**The effective hole mass as a search criterion across crystals that contain aluminium**

This search covers 10 crystals that contain aluminium. We seek an effective hole mass of 1.00 mₑ within 0.03 mₑ. Each candidate is calculated in turn with WC in FLEUR MaX-R8.1. Structural relaxation was done separately, with PBEsol.

Earlier calculations give the minimum direct gap of each candidate:

<table>
<tr><th>candidate</th><th>minimum direct gap (eV)</th></tr>
<tr><td>GaAlN2 (C2/m)</td><td>2.314</td></tr>
<tr><td>Al2AsP (P-4m2)</td><td>1.338</td></tr>
<tr><td>AlH3 (R-3c)</td><td>2.571</td></tr>
<tr><td>InAlN2 (R3m)</td><td>0.816</td></tr>
<tr><td>AlGa4As5 (I-4)</td><td>0.586</td></tr>
<tr><td>YScAl2N4 (P4/mmm)</td><td>0.388</td></tr>
<tr><td>Al2GaP2N (Imm2)</td><td>0.773</td></tr>
<tr><td>AlGaInP3 (Imm2)</td><td>1.397</td></tr>
<tr><td>Sc2AlN3 (I-4m2)</td><td>2.346</td></tr>
<tr><td>AlGa2AsP2 (I-4m2)</td><td>1.324</td></tr>
</table>

This trend holds for crystals that contain aluminium in earlier results: a larger minimum direct gap mostly means a larger effective hole mass. It guides the next choice.

A first calculation, for AlGa4As5, gives 0.09 mₑ.

Since this is too low, a crystal with a larger minimum direct gap is taken next: AlGa2AsP2, with a minimum direct gap of 1.324 eV, which gives 0.21 mₑ.

Since the value is too low, we try AlGaInP3. Its minimum direct gap of 1.397 eV is larger. The result is 0.23 mₑ.

Below the target, the search moves to a larger minimum direct gap and takes GaAlN2 (2.314 eV). This gives 0.64 mₑ.

Since the value is too low, we try AlH3. Its minimum direct gap of 2.571 eV is larger. The result is 1.00 mₑ.

The result is close enough to 1.00 mₑ, so this is the crystal looked for.